A target band gap among crystals of three elements

The task is to find, among 10 crystals of three elements, a crystal with a band gap of 0.6 eV, to within 0.1 eV. Each candidate is calculated separately with AK13 in VASP. A different method, HSE06, was used to relax the structures first. The table below gives the mean atomic mass of each candidate, which is known in advance.

\begin{tabular}{lrr}
\hline
candidate & structure & mean atomic mass (u) \\
\hline
AlInP2 & P3m1 & 51 \\
Cd2SnO4 & Pbam & 58 \\
Sr3SiO & Imma & 61 \\
HgPbS2 & P-4m2 & 118 \\
SrTiO3 & I4/mcm & 37 \\
HgPbSe2 & P-4m2 & 141 \\
GaBiO3 & Cm & 65 \\
SrWO4 & I4\_1/a & 56 \\
InAlN2 & P3m1 & 42 \\
HgPbTe2 & P-4m2 & 166 \\
\hline
\end{tabular}

In earlier results for crystals of three elements, crystals with a higher mean atomic mass mostly show a smaller band gap. The choice of candidate follows this trend.

The first candidate is SrTiO3, which gives 2.4 eV.

The value is above the target. We therefore choose HgPbS2, which has a higher mean atomic mass of 118 u, and obtain 1.4 eV.

We are above the target, so the next crystal should have a higher mean atomic mass. HgPbSe2 fits, with 141 u, and gives 1.0 eV.

Drawing a straight line through the last two results, we expect the target near a mean atomic mass of 164 u. The closest remaining candidate is HgPbTe2 at 166 u, and it gives 0.6 eV.

This is within the tolerance of the target, so this crystal is the one we were looking for.